PbS (rock salt): solving for the pressure at a wanted mean nearest-neighbour distance

Target: mean nearest-neighbour distance of PbS (rock salt) equal to 2.89 Å within 0.01 Å, varying pressure. Method PBEsol, code VASP 6.6.1. The setting can only take the values 0, 1, 2, 3 and 4 GPa.

Starting at 3 GPa gives 2.91 Å. Current result: too high. Pressure usually brings the atoms closer together, so the correction points one way, and 4 GPa is the next run. It gives 2.89 Å. That is within the tolerance of the target, so the search stops here after two runs.